### Finding the thickness of a film with (100) faces at which MgZnO2 (Pmn2_1) reaches a wanted electron affinity

Question: for which thickness of a film with (100) faces is the electron affinity of MgZnO2 (Pmn2_1) equal to 3.78 eV, within 0.01 eV? I settle it with calculations at the PBE+D3 level in CP2K. All structures were first relaxed with PBE, and I used them as they were. Runs are only possible at 5, 6.6, 8.3 and 9.9 Å.

Starting at 9.9 Å, I get 3.85 eV. Starting from the extreme setting gave a value that is too high, so I move inward to 6.6 Å. The result is 3.73 eV. I choose 8.3 Å, which lies between 6.6 Å and 9.9 Å, because the target lies between their results. This gives 3.78 eV. Answer: 8.3 Å. The value there, 3.78 eV, meets the target after three runs.